Which of 10 crystals that contain tantalum had a density of states near the Fermi level of 0.656 states/eV per atom, within 0.020 states/eV per atom? We calculated one candidate after another with r2SCAN in VASP. The volume per atom of each candidate was known from earlier calculations:

```
candidate,structure,volume per atom (Å³)
Ta2W3C2N3,Amm2,10.58
TaMoCN,P3m1,10.72
ZrTa3C4,C2/m,11.56
Ta2CS,P6_3/mmc,13.71
TaAl2Ru,I-4m2,15.11
TaCu,R-3m,15.37
TaAl,P3m1,17.24
TaWMoP3,Amm2,14.90
TiTa3C4,C2/m,10.93
Ta2Nb2CN3,P4/mmm,10.82
```

Among crystals that contain tantalum, earlier results had shown that the density of states near the Fermi level was mostly higher where the volume per atom was larger. We used this to pick candidates.

The search began with TaMoCN, at 0.252 states/eV per atom. Too low: the next choice was TaAl, whose volume per atom was larger at 17.24 Å³. The result was 0.656 states/eV per atom. This was the crystal being looked for, and the search ended there.